I looked for a crystal among 11 crystals of three elements whose transverse speed of sound is 5.917 km/s to within 0.080 km/s, computing one at a time with PBEsol in GPAW 26.7.0.

Each candidate's volume per atom, from earlier calculations:

| candidate | volume per atom (Å³) |
|---|---|
| AlIn2P3 (I-4m2) | 23.554 |
| Al5InN6 (P4/mmm) | 9.198 |
| MgPdBi (half-Heusler) | 22.155 |
| ZrGaCo2 (Heusler) | 13.420 |
| VRuSi (half-Heusler) | 15.167 |
| BaPdO2 (P4/mmm) | 15.678 |
| CdPbSe2 (Pmn2_1) | 26.181 |
| Ca4Se3O (Pm-3m) | 23.006 |
| Mg3HgS4 (P-4m2) | 23.263 |
| CsGeI3 (R3m) | 40.008 |
| Al6As5P (Cm) | 22.530 |

Earlier results for crystals of three elements show that a larger volume per atom mostly goes with a lower transverse speed of sound, which guides the choice here. First up: AlIn2P3, giving 2.970 km/s. Fell short. Next, ZrGaCo2, whose volume per atom is smaller at 13.420 Å³, gives 3.004 km/s. Too low. A smaller volume per atom should help, so the next candidate is Al5InN6, with a volume per atom of 9.198 Å³. It gives 5.944 km/s. It matches 5.917 km/s, which ends the search after three runs.